For Ca2GeO4 (I4/mmm), the aim is a volume per atom of 11.712 Å³, within 0.020 Å³, and the biaxial strain in the (100) plane needed for it is sought through calculations with HSE06 in VASP. Runs could be performed at -0.75, 0, +0.75 and +1.5 % and at no other settings.

At −0.75 %, the first run yields 11.552 Å³. The value so far was too low. Since stretching a crystal usually gives it more volume, the next run moved to +0.75 %, which gave 11.787 Å³.

A straight line through the last two runs reaches the target at about +0.27 %. The nearest available setting is 0 %, which gives 11.668 Å³. For the neighbouring settings 0 % and +0.75 %, the results fall on either side of 11.712 Å³ and both lie outside the tolerance. 0 % is the closer, with 11.668 Å³. A straight line between the two results meets the target at about +0.28 %.

In the table that follows, the runs discussed above are given in chronological order.

| strain (%) | volume per atom (Å³) |
|---|---|
| −0.75 | 11.552 |
| 0.75 | 11.787 |
| 0 | 11.668 |